## Finding the biaxial strain in the (10-10) plane that sets the density of LaGa3Pd2 (P6/mmm)

The goal is a density of 8.09 g/cm³ for LaGa3Pd2 (P6/mmm), within 0.02 g/cm³. We vary the biaxial strain in the (10-10) plane and calculate with PBE in CP2K 2026.2. Calculations are available only at -1.2, 0, +1.2 and +2.4 %.

The first run, at 0 %, gives 8.19 g/cm³. The value so far is too high. Since stretching a crystal usually lowers its density, the next run uses +2.4 %. It gives 7.96 g/cm³.

A linear estimate from the last two runs gives about +1.0 %. We run at +1.2 %, the closest setting, and obtain 8.08 g/cm³. This value is close enough to 8.09 g/cm³. The search is complete after three runs.